## A search over the strain along [0001] under uniaxial stress for a desired mean nearest-neighbour distance in TiNbAlC (P-3m1)

This section seeks the strain along [0001] under uniaxial stress for which TiNbAlC (P-3m1) attains a mean nearest-neighbour distance of 2.337 Å, allowing a deviation of 0.001 Å. The mean nearest-neighbour distance is calculated with PBE using VASP 6.6.1. Runs were possible at 0, +1.2, +2.4 and +3.6 % only, and the discussion below is confined to these settings.

Beginning at 0 %, the first run returns 2.333 Å.

At +1.2 %, the calculation gives 2.339 Å. This setting was selected because the preceding value was too low and because stretching a crystal usually moves its atoms apart.

The results for the adjacent settings 0 % and +1.2 % bracket the target of 2.337 Å, and no setting lies between them. Since neither result is within the tolerance, the search concludes without success. The best available setting is +1.2 %, which gives 2.339 Å, while linear interpolation places the target at about +0.8 %.